Calculations with PBEsol in VASP 6.6.1 are used to find the strain along [010] under uniaxial stress at which the uniaxial stress of Cd5PbSe4S2 (Cm) equals 0.6 GPa to within 0.1 GPa. The available settings are limited to -1.5, -0.75, +0.75 and +1.5 %, and no runs are possible in between.

At -0.75 %, the first calculation yields -0.3 GPa. Status: the value is too low. It is known that more stretching needs more tensile stress. Setting +0.75 % lies on the side this indicates, and its result is 0.3 GPa. A straight line through the last two runs reaches the target at about +1.50 %. The nearest available setting, +1.5 %, gives 0.6 GPa. This agrees with the target within tolerance, which ends the search.